## Biaxial strain in the (110) plane needed to reach a target density for Pt (fcc)

Goal: find the biaxial strain in the (110) plane at which Pt (fcc) has a density of 21.405 g/cm³ within 0.005 g/cm³, using HSE06 calculations in the unnamed code. Sampling is restricted to -0.5, 0, +0.5 and +1 %, with nothing in between.

Starting at 0 % yields 21.396 g/cm³.

The value so far is too low. Since stretching a crystal usually lowers its density, the next run moves to -0.5 %, which gives 21.421 g/cm³. Outcome: no setting qualifies. The target, 21.405 g/cm³, sits between the results for the adjacent settings -0.5 % and 0 %, and both miss the tolerance. Best is 0 %, at 21.396 g/cm³. A linear estimate places the target near -0.18 %.